The question is which biaxial strain in the (001) plane brings the mean nearest-neighbour distance of ZnCdTeSe (Pmm2) to 2.598 Å, within 0.001 Å. It is answered by r2SCAN calculations carried out with VASP. Runs are available at 0, +1, +2 and +3 % and at no intermediate or further settings.

At 0 %, the first calculation gives 2.582 Å. It is known that stretching a crystal usually moves its atoms apart. With the current value too low, this points to +1 % as the next setting. The run gave 2.590 Å. Drawing a straight line through the last two points puts the target near +2.0 %. The run at +2 %, the nearest available setting, gives 2.598 Å. This meets the target within the tolerance. The search stops here, with three runs made in total.